Our target is a minimum direct gap of 2.50 eV, with a tolerance of 0.08 eV. The candidates are 10 films that contain nitrogen. We compute their minimum direct gaps one by one with HSE06 in VASP 6.6.1. We already know the mean nearest-neighbour distance for every candidate from earlier calculations. They are collected in the following table.

| candidate | crystal structure | film | mean nearest-neighbour distance (Å) |
|---|---|---|---|
| TaNO(100) | P2_1/c | 9.8 Å | 1.976 |
| ScBN2(11-20) | P3m1 | 6.1 Å | 1.608 |
| AlBPN(11-20) | P3m1 | 9.5 Å | 1.712 |
| Mg3BN3(110) | P4/mmm | 8.7 Å | 1.740 |
| InAlN2(010) | Pna2_1 | 13.3 Å | 1.921 |
| SiGeN2O(010) | Cc | 11.3 Å | 1.677 |
| GaBN2(11-20) | P3m1 | 7.2 Å | 1.599 |
| SiN2(001) | Pa-3 | 4.4 Å | 1.576 |
| ScGaN2(10-10) | R-3m | 5.4 Å | 1.922 |
| AlBN2(11-20) | R3m | 7.1 Å | 1.588 |

For films that contain nitrogen, earlier results link the mean nearest-neighbour distance to the minimum direct gap. A larger mean nearest-neighbour distance mostly comes with a smaller minimum direct gap. The search follows this trend.

The search begins with SiGeN2O(010), which gives 4.01 eV. Too high. Next comes ScGaN2(10-10), with a larger mean nearest-neighbour distance of 1.922 Å. It yields 1.82 eV. The result falls short of the target. The next candidate should have a smaller mean nearest-neighbour distance. We take Mg3BN3(110), whose mean nearest-neighbour distance is 1.740 Å, and obtain 2.01 eV. That value is too low. A smaller mean nearest-neighbour distance should help, so we try AlBPN(11-20) (1.712 Å). The result is 2.45 eV. The tolerance is met. We have found the crystal after four runs.